**Locating a crystal with a specified volume per atom among crystals that contain sulfur**

This workflow searches 17 crystals that contain sulfur for a volume per atom of 18.26 Å³, accepting results within 0.70 Å³. Each candidate is calculated in turn with MACE-MPA-0 in MACE 0.3.16.

For all candidates, the mean atomic mass is available in advance:

```
candidate  structure  mean atomic mass (u)
AlGa2InS6         R3                  47.4
NaLuSeS       I4_1md                  77.2
CsAlTeS         Pmm2                  79.9
La3Sb2S        P-3m1                 115.4
Cd2SeS         P-4m2                  84.0
Hg3PbS4          R3m                 117.2
LaCoPS        P4/nmm                  65.2
Zn2CdSe2S         P1                  72.2
MgZnCd2S4       Amm2                  55.3
LiVGaS4         Imma                  36.5
Mg3Zn2S5        Immm                  36.4
Sr2PtSO6        I4/m                  49.8
GaAuTeS          R3m                 106.6
CsYHgS3         Cmcm                  86.4
BaHf2PbS6     P4/mmm                  89.4
Ca2Ti2SO5       Fmm2                  28.8
Zr2Ge2SO        P4mm                  62.6
```

In earlier results for crystals that contain sulfur, crystals whose mean atomic mass is higher mostly have a volume per atom that is larger as well. This trend steers the search.

The calculation for CsAlTeS, the first candidate, yields a volume per atom of 36.65 Å³. The result lies above the target. We therefore move to a lower mean atomic mass and try Ca2Ti2SO5 (28.8 u), which gives 14.42 Å³. A linear estimate from the last two results suggests a mean atomic mass of roughly 37.6 u. The nearest remaining candidate is LiVGaS4, at 36.5 u, which yields 18.68 Å³. This crystal meets the target of 18.26 Å³, which concludes the search after three runs.